# Which of the crystals that contain tantalum has the wanted volume per atom

There are 14 crystals that contain tantalum to choose from. We want one whose volume per atom is 14.4 Å³, to within 0.5 Å³. The volume per atom is calculated for each candidate in turn, with SIESTA 5.4.2 at the vdW-DF-C09 level.

The mean atomic mass is already known for every candidate. It is listed below.

| candidate | structure | mean atomic mass (u) |
|---|---|---|
| Sr2TaBiO6 | P2_1/c | 66.12 |
| LaTa2AlO8 | Cm | 54.65 |
| TaS4 | P4/mcc | 61.84 |
| TaAl3 | I4/mmm | 65.47 |
| TaSeS | P6_3mc | 97.33 |
| TaVO5 | P-1 | 44.56 |
| Sr3LaTaAl3O12 | Amm2 | 42.78 |
| Ta5MoN6 | P-6m2 | 90.40 |
| TaNbW4 | Cmmm | 168.20 |
| TaPt2SnTe8 | P2/m | 142.55 |
| TaNbW2Se8 | P-6m2 | 106.11 |
| TaW2 | Fmmm | 182.88 |
| Ta5AlSiC3 | R3m | 99.59 |
| TaSe4 | P4/mcc | 99.37 |

The choice is guided by earlier results for crystals that contain tantalum. They show that a higher mean atomic mass mostly comes with a larger volume per atom.

First up is TaPt2SnTe8, with a volume per atom of 27.6 Å³.

This is too high. So we pick a crystal with a lower mean atomic mass: Sr3LaTaAl3O12, at 42.78 u. It gives 11.5 Å³.

The last two results suggest, by a straight line, a mean atomic mass of about 60.75 u. Among those left, TaS4 is nearest with 61.84 u. It yields 18.2 Å³.

A straight line through the last two points hits the target near a mean atomic mass of 51.03 u. The best remaining match is LaTa2AlO8, at 54.65 u. Its result is 14.2 Å³.

This is the crystal the search was after. It took four runs to find it.